## Picking a crystal by its formation energy from crystals of space group P-4

We search 12 crystals of space group P-4 for one with a formation energy of -0.24 eV/atom, allowing 0.03 eV/atom either way. Each candidate is calculated on its own, with PBEsol in VASP 6.6.1.

From earlier calculations we already know the volume per atom of each candidate. Here they are:

```
candidate       volume per atom (Å³)
MgGeSbAs                        27.6
Si3SnSe8                        26.8
Ge3SnSe8                        27.7
La3Sc2Al2BiO12                  11.8
ZrSnSe2S2                       29.2
TlCuSeS                         23.4
CdPbAsP                         28.0
Na6AsPSe8                       23.9
Al2Ga2SbAsP2                    22.8
ZnCu2SnSe2S2                    21.0
Ti3SnS8                         24.8
Na6AsPS8                        21.1
```

Here is a helpful pattern from earlier results: among crystals of space group P-4, the volume per atom and the formation energy mostly rise together. So we let the volume per atom guide our choice. Our first candidate, Si3SnSe8, gives -0.37 eV/atom. Too low. So we look for a larger volume per atom and choose Ge3SnSe8, at 27.7 Å³. Its result is -0.23 eV/atom. We have found our crystal, so the search is finished.